Search among crystals of space group P3m1 for a given minimum optical phonon frequency

The aim is to find which of 14 crystals of space group P3m1 has a minimum optical phonon frequency of 13.3 cm⁻¹, within 3.0 cm⁻¹. The minimum optical phonon frequency is calculated with PET-OMAD-S in UPET 0.3.1, one candidate at a time.

Earlier calculations give the bulk modulus of each candidate, listed below.

| candidate | bulk modulus (GPa) |
|---|---|
| Hf2TiCN2 | 243.23 |
| ZnCd2S3 | 63.65 |
| Hg6Te3Se2S | 44.86 |
| Zn7CdTe2S6 | 63.90 |
| Ta4VWC6 | 311.00 |
| Si4GeC | 100.88 |
| Zr3Hf2VN6 | 248.31 |
| MgSnN2 | 121.65 |
| Al2GaAs3 | 65.96 |
| Cu2AgIr | 183.36 |
| Al5GaPN5 | 162.31 |
| AlIn5Sb4As2 | 46.27 |
| Y3Sc2InSb6 | 62.05 |
| Y3Al2InN6 | 129.99 |

For crystals of space group P3m1, earlier results show bulk moduli and minimum optical phonon frequencies rising together in most cases, and the choice of candidates follows this.

The minimum optical phonon frequency of Hf2TiCN2, the first candidate, comes out as 107.2 cm⁻¹. Too high, so we move to a lower bulk modulus: Hg6Te3Se2S, with 44.86 GPa, gives 12.7 cm⁻¹. This lies within tolerance, so this crystal is the one sought.